Which of these 10 crystals of space group P-4m2 has a maximum zone-centre phonon frequency without LO shift of 692 cm⁻¹, within 20 cm⁻¹? We find out by calculating maximum zone-centre phonon frequency without LO shift for one candidate after another with SevenNet-l3i5 in SevenNet.

From earlier calculations we already know the volume per atom for every candidate. The table lists them.

| candidate | volume per atom (Å³) |
|---|---|
| In2SbAs | 33.021 |
| GaBP2 | 15.053 |
| CdSnP2 | 26.262 |
| HfTiO4 | 10.672 |
| La2I2NCl | 29.174 |
| Mg3Au8Pd | 19.623 |
| Al4AsP3 | 21.396 |
| GePb2C | 25.953 |
| YNbS2O2 | 16.708 |
| Mg3Ni8Pd | 12.987 |

Here's a helpful pattern: among crystals of space group P-4m2, the volume per atom and the maximum zone-centre phonon frequency without LO shift tend to move in opposite directions. A larger volume per atom mostly means a lower maximum zone-centre phonon frequency without LO shift.

Our first calculation is for La2I2NCl, and it gives 295 cm⁻¹.

Since the result is below the target, we pick Mg3Ni8Pd with its smaller volume per atom of 12.987 Å³. That gives 346 cm⁻¹.

This is too low. A crystal with a smaller volume per atom is next. This is HfTiO4, with a volume per atom of 10.672 Å³. It gives 688 cm⁻¹.

This one meets the target of 692 cm⁻¹ within the tolerance, which makes it the crystal we were after.